### Finding the thickness of a film with (11-20) faces at which Mg2PBr (R3m) reaches a target band gap

Calculations at the SCAN level in VASP were used to locate the thickness of a film with (11-20) faces at which Mg2PBr (R3m) attains a band gap of 2.224 eV, to within 0.050 eV. The geometries were taken from earlier relaxations performed with PBE. Runs can be carried out only at 4.2, 8.5, 12.7 and 16.9 Å, with no intermediate settings.

Starting at 8.5 Å, we obtain 1.562 eV. With the value below the target and only one point available, we added a run at 16.9 Å, which yields 1.228 eV.

The value moved away from the target. Going in the opposite direction, to 4.2 Å, gives 2.191 eV. This value is within the tolerance, so the search ends after three runs.